Among 8 crystals of space group C2/m that contain oxygen, which reaches a band gap of 3.31 eV to within 0.10 eV? GPAW 26.7.0 calculations with rSCAN, one candidate at a time, will tell. Structures were relaxed beforehand with PBE.

For all candidates, the mean atomic mass is known in advance:

\begin{tabular}{lr}
\hline
candidate & mean atomic mass (u) \\
\hline
Nb2O5 & 37.97 \\
Ta2O5 & 63.13 \\
Li2CO3 & 12.31 \\
ZnSiO3 & 28.29 \\
Ga2O3 & 37.49 \\
MgSiO3 & 20.08 \\
Na2CO3 & 17.66 \\
V2Zn2O7 & 31.33 \\
\hline
\end{tabular}

Among crystals of space group C2/m that contain oxygen, a higher mean atomic mass has mostly gone with a smaller band gap in earlier results, and the search uses this.

MgSiO3 comes first and gives 5.20 eV. The result is above the target. We move to a higher mean atomic mass and take Nb2O5 (37.97 u), which gives 2.98 eV. Linear estimate: mean atomic mass ≈ 35.31 u. Closest remaining candidate: Ga2O3, at 37.49 u. Result: 2.56 eV. With Ga2O3 the result moved the wrong way, which shows that the mean atomic mass does not account for everything. Since that is too low, ZnSiO3, with a lower mean atomic mass of 28.29 u, is next. Result: 3.26 eV. This crystal matches the target value 3.31 eV, so the search stops after four runs.